At which thickness of a hydrogen-capped film with (11-20) faces does SiGe (wurtzite) attain a minimum direct gap of 2.57 eV, within 0.08 eV? PBEsol calculations in GPAW with local orbitals address this. The structures used here come from relaxations with r2SCAN. We considered exclusively the values 3.9, 5.9, 7.8 and 9.8 Å.

We start at 9.8 Å and obtain 1.83 eV. With the first run at an extreme setting falling short of the target, the search continues only toward the remaining side. At 5.9 Å, the value is 2.63 eV. Agreement with the target of 2.57 eV is within the tolerance, which concludes the search after two runs.